# Target longitudinal speed of sound: a search through crystals of space group C2/m that contain oxygen

Task: find which of 14 crystals of space group C2/m that contain oxygen had a longitudinal speed of sound of 6.02 km/s, within 0.10 km/s. The longitudinal speed of sound was calculated with PET-OMat-S in UPET, one candidate at a time.

The mean atomic mass of each candidate was already known:

```
candidate,mean atomic mass (u)
InCo2CuO4,45.03
Sr3CdFe2O6,48.58
Ta2O5,63.13
Sr2MnTeO6,45.38
Hf2TiVO8,48.65
Ti3VO8,26.88
Cr2PbAs2H2O10,36.65
NaLiTi2O4,23.71
Na2Cu2WO6,41.17
TaGaO4,52.44
TaFePb2O6,74.72
Hf2TiNbO8,52.15
Ta2NiSnO8,55.61
HfV3O8,38.28
```

Among crystals of space group C2/m that contain oxygen, a higher mean atomic mass had mostly gone with a lower longitudinal speed of sound in earlier results. The search was steered by this. First candidate: TaFePb2O6. Its longitudinal speed of sound came out as 3.93 km/s. Below target, so the search went to Ta2NiSnO8, whose mean atomic mass of 55.61 u is lower. Result: 4.48 km/s. Result too low. Moved to a lower mean atomic mass with Na2Cu2WO6 (41.17 u): 4.70 km/s. To bring the value up toward the target, a lower mean atomic mass was tried: Ti3VO8, at 26.88 u, which gave 9.04 km/s. A straight line through the last two results put the target at a mean atomic mass of about 36.82 u. Of those left, Cr2PbAs2H2O10 came nearest (36.65 u) and gave 5.26 km/s. Stopped the search after five runs. The results and the search rule placed the mean atomic mass of the wanted crystal between 26.88 u and 36.65 u. No remaining candidate had a mean atomic mass in that range. The closest was Cr2PbAs2H2O10, with 5.26 km/s.